### Mean nearest-neighbour distance across crystals that contain antimony: locating a target value

Among 14 crystals that contain antimony, we seek one whose mean nearest-neighbour distance is 2.0545 Å within 0.0300 Å, calculating candidates one by one with SevenNet-0 in SevenNet.

Each candidate comes with a known mean atomic mass, listed here.

| candidate | structure | mean atomic mass (u) |
|---|---|---|
| Al4B4Sb2AsP5 | P1 | 39.03 |
| Nb6AlSb | Pm-3 | 88.27 |
| Na2NbSbO6 | R-3 | 35.66 |
| YPtSb | half-Heusler | 135.25 |
| TaSbS5 | Cmcm | 66.14 |
| NbSbO4 | Cmmm | 46.44 |
| AlIn4Sb2P3 | R3m | 82.27 |
| In3Sb2P | I4/mmm | 103.16 |
| PbSb2O6 | P-31m | 60.75 |
| Sb3O7F | Cmmm | 45.12 |
| Al2Ga3Sb5 | R3m | 87.19 |
| TiGeSb | P4/nmm | 80.75 |
| WSb2 | Fdd2 | 142.45 |
| Zr10Al3Sb3 | P-62m | 84.90 |

Earlier results show a trend among crystals that contain antimony: the mean atomic mass and the mean nearest-neighbour distance mostly rise together, so a higher mean atomic mass points to a larger mean nearest-neighbour distance. The candidates are chosen accordingly.

The search opens with TaSbS5, at 2.3552 Å. Since the result exceeds the target, the next choice is Na2NbSbO6, whose mean atomic mass of 35.66 u is lower. It yields 2.0789 Å. With this result the crystal sought is found, and no further candidates are examined.